# Which of the crystals of space group Cm has the wanted minimum optical phonon frequency

The minimum optical phonon frequency is to be 32 cm⁻¹, within 3 cm⁻¹, for one of 12 crystals of space group Cm. Candidates are calculated singly with PET-OMat-S, using UPET. Earlier calculations give the bulk modulus of each candidate, listed below.

```
candidate	bulk modulus (GPa)
Y2Sc3InAs6	74.0
Nb3Co6NiW3	224.0
Ni7PtSi8	166.3
Si3Ge4Sn2C	67.4
AlB3AsN3	144.2
NiCuRu2	223.3
Mg4CdO5	107.7
ZnCdHgS3	56.5
AlGa5As2P4	71.0
TaNb5As3P3	175.6
Ba4Y2ScGaSe10	30.4
YSc2InN4	166.6
```

In earlier results for crystals of space group Cm, the bulk modulus and minimum optical phonon frequency mostly rise together, a higher bulk modulus going with a higher minimum optical phonon frequency. This shapes the choice.

The first candidate is Y2Sc3InAs6. Its minimum optical phonon frequency comes out at 49 cm⁻¹.

The result is too high, so a crystal with a lower bulk modulus comes next: Ba4Y2ScGaSe10, with a bulk modulus of 30.4 GPa. It gives 33 cm⁻¹.

This crystal therefore meets the requirement, which ends the search.